### Li3Sb (I4/mmm) with the share of Sb replaced by As varied to match a required band gap

We wanted to find the share of Sb replaced by As at which the band gap of Li3Sb (I4/mmm) came to 1.435 eV, within 0.030 eV, and answered this with G0W0@HSE06 calculations in VASP. The calculations started from structures that had been relaxed with r2SCAN. Only 0, 33.3, 66.7 and 100 % were open to calculation, so the answer had to be chosen from among these values.

The first run, at 100 %, gave 1.912 eV. With the first run at the end of the available range and its result too high, every remaining candidate lay on one side. We took 33.3 % next and obtained 1.435 eV. With the result inside the tolerance around the target of 1.435 eV, the search finished after two runs.